### Finding the biaxial strain in the (0001) plane that gives ScInN2 (P3m1) a wanted volume per atom

We want to find the biaxial strain in the (0001) plane at which ScInN2 (P3m1) attains a volume per atom of 14.668 Å³, to within 0.020 Å³. This is done with a series of calculations using PBEsol in VASP 6.6.1. Runs can be made at -3, -2, -1 and 0 %, but not at values in between or beyond these.

At 0 %, the initial run gives a value of 14.781 Å³. The result up to this point is too high. It is known that stretching a crystal usually gives it more volume, so the setting has to be shifted accordingly, and with -1 % the calculation gives 14.673 Å³. This meets the target: at -1 % the result is 14.673 Å³, reached after two runs in all.